The goal is a crystal with an effective electron mass of 0.40 mₑ. A deviation of up to 0.03 mₑ is accepted. There are 9 crystals of three elements to choose from. We calculate them one by one with RPBE in VASP 6.6.1. The geometries come from an earlier relaxation with PBE. The following table lists the band gap of the candidates. All values come from earlier calculations.

```
candidate  structure  band gap (eV)
ZrHf3O8         C2/c           4.46
SiPb2O4       I4/mmm           1.41
SiGeO4          P2_1           4.39
Cd2SeS            Cm           0.91
Hf2GeN4       P2_1/m           1.45
CuBF4           Cmcm           2.08
HfGeO4         P-4m2           0.97
AgReO4        I4_1/a           2.50
Al6AsP5         P31m           1.99
```

In earlier results for crystals of three elements, the band gap and the effective electron mass mostly rise together. A larger band gap thus points to a larger effective electron mass. This guides the choice.

1. The search begins with SiPb2O4, which gives an effective electron mass of 0.34 mₑ.
2. Too low. The next candidate should have a larger band gap. Hf2GeN4, at 1.45 eV, gives 0.42 mₑ.

This meets the target of 0.40 mₑ, so the search ends here.